Goal: a work function of 2.898 eV (tolerance 0.060 eV) among 12 films that contain barium. Method: PBE in VASP, one candidate per run.

The mean nearest-neighbour distance of each candidate is known from earlier calculations and is listed below.

```json
[
  {"candidate": "BaSi(100)", "crystal structure": "–", "film": "8 Å, Ba at the surface", "mean nearest-neighbour distance (Å)": 2.917},
  {"candidate": "BaPd2As2(100)", "crystal structure": "I4/mmm", "film": "9.0 Å", "mean nearest-neighbour distance (Å)": 2.661},
  {"candidate": "Ba4Al2BiSb(010)", "crystal structure": "–", "film": "10 Å, Bi at the surface", "mean nearest-neighbour distance (Å)": 3.171},
  {"candidate": "Ba4Al2SbP(010)", "crystal structure": "–", "film": "10 Å, P at the surface", "mean nearest-neighbour distance (Å)": 3.039},
  {"candidate": "BaSrMg2(010)", "crystal structure": "Cm", "film": "4.1 Å", "mean nearest-neighbour distance (Å)": 3.427},
  {"candidate": "Ba2Ta2TeS5(10-10)", "crystal structure": "–", "film": "12 Å, Te at the surface", "mean nearest-neighbour distance (Å)": 2.675},
  {"candidate": "BaNiS2(100)", "crystal structure": "P4/nmm", "film": "8.8 Å", "mean nearest-neighbour distance (Å)": 2.462},
  {"candidate": "Ba2Sb(100)", "crystal structure": "I4/mmm", "film": "7.9 Å", "mean nearest-neighbour distance (Å)": 3.560},
  {"candidate": "Ba2Ta2S5O(10-10)", "crystal structure": "–", "film": "12 Å, O at the surface", "mean nearest-neighbour distance (Å)": 2.498},
  {"candidate": "BaSi2(11-20)", "crystal structure": "CdI2 type", "film": "10.2 Å", "mean nearest-neighbour distance (Å)": 2.740},
  {"candidate": "BaSr2LaMg4(010)", "crystal structure": "–", "film": "8 Å, La at the surface", "mean nearest-neighbour distance (Å)": 3.346},
  {"candidate": "BaNi2P2(101)", "crystal structure": "I4/mmm", "film": "11.3 Å", "mean nearest-neighbour distance (Å)": 2.422}
]
```

Earlier results for films that contain barium show that those with a larger mean nearest-neighbour distance mostly have a smaller work function. I use this to guide the choice.

Starting candidate: BaPd2As2(100), result 3.725 eV. The result is above the target. Next came Ba4Al2BiSb(010), with a larger mean nearest-neighbour distance of 3.171 Å, which gave 2.889 eV. This crystal is the one I was looking for.